This section records a search among 11 films with (010) faces that contain tellurium for one with an ionisation energy of 5.40 eV, within 0.05 eV. Each candidate was calculated in turn with PBEsol in VASP.

Earlier calculations give the mean nearest-neighbour distance of all candidates, as listed below.

| candidate | crystal structure | film | mean nearest-neighbour distance (Å) |
|---|---|---|---|
| Ag2Te(010) | P2_1/c | 6.6 Å | 2.712 |
| Zn2CdHg3Te6(010) | Cm | 6.7 Å | 2.660 |
| Cs2Te(010) | Pnma | 8.6 Å | 3.606 |
| MgZn2CdTe4(010) | Cm | 4.4 Å | 2.609 |
| Zn5TeSeS3(010) | Imm2 | 5.9 Å | 2.336 |
| Mg2ZnHg2Te5(010) | Cm | 6.8 Å | 2.697 |
| GeTe2O6(010) | P2_1/c | 10.3 Å | 1.896 |
| TeO2(010) | P2_12_12_1 | 4.9 Å | 1.868 |
| Mg3ZnCd2Te6(010) | Cm | 13.6 Å | 2.709 |
| Pb2TeS(010) | C2/m | 11.0 Å | 2.895 |
| BiSb3Te4Se2(010) | Cm | 6.3 Å | 2.772 |

For films with (010) faces that contain tellurium, earlier results indicate that a larger mean nearest-neighbour distance mostly goes with a smaller value of ionisation energy, and I chose the candidates with this in mind.

For the first candidate, MgZn2CdTe4(010), the ionisation energy is 5.50 eV. The result lies above the target, so the next candidate was Zn2CdHg3Te6(010), with a larger mean nearest-neighbour distance of 2.660 Å. Its result is 5.38 eV. This crystal meets the target of 5.40 eV, and I ended the search here.